Tuning the bulk modulus of AlP (zinc blende) by share of Al replaced by In

The question is: what share of Al replaced by In brings the bulk modulus of AlP (zinc blende) to 82.4 GPa, to within 1.0 GPa? The calculations use PET-OMat-S in UPET. The available settings are 0, 25, 50, 75 and 100 %. Values between them cannot be run.

At 25 %, the first run gives 75.2 GPa.

Too low. A single run does not say which way to change the setting, so the next run is at 0 %. It gives 82.0 GPa. This lies within the tolerance around the target, and the search is complete after two runs.